This search determines the pressure that gives Ba2ZrTiO6 (P4/mmm) a mean nearest-neighbour distance of 2.162 Å within 0.003 Å. Each run is a rigid-ion Morse calculation in LAMMPS. The available settings are limited to 0, 4, 8 and 16 GPa.

At 0 GPa, the first calculation gives 2.178 Å. The next run uses 8 GPa and gives 2.146 Å. It was chosen because the value so far is too high and pressure usually brings the atoms closer together.

A straight line through the last two runs reaches the target at about 4.0 GPa. The nearest available setting is 4 GPa, which gives 2.161 Å. This meets the target within the tolerance. The search ends after three runs.